Search across 8 crystals that contain nitrogen. Target formation energy: -1.312 eV/atom ± 0.060 eV/atom. Each candidate is run with rVV10 in VASP. Volume per atom of the candidates, from earlier calculations:

```
candidate	volume per atom (Å³)
BN (P-6m2)	9.016
Ga2IN (P-6m2)	22.711
In2IN (P-6m2)	28.964
BN (Fmm2)	9.103
CoBN2 (P-6m2)	11.241
ScAl2In2N5 (R3m)	13.731
Ag2C2SN2O (Pm)	17.290
Al2IN (P-6m2)	21.624
```

Earlier results for crystals that contain nitrogen show that a larger volume per atom mostly comes with a higher formation energy. This guides the choice of candidate. First candidate: Al2IN. Formation energy: -0.374 eV/atom. The result is above target, so CoBN2, with a smaller volume per atom of 11.241 Å³, is next. It gives 0.123 eV/atom. CoBN2 moves away from the target despite its volume per atom. The rule of thumb is only rough. Result too high. Next candidate BN (P-6m2), volume per atom 9.016 Å³, smaller than before. Result -1.344 eV/atom. The result is close enough to -1.312 eV/atom, so this crystal is the one. Search finished.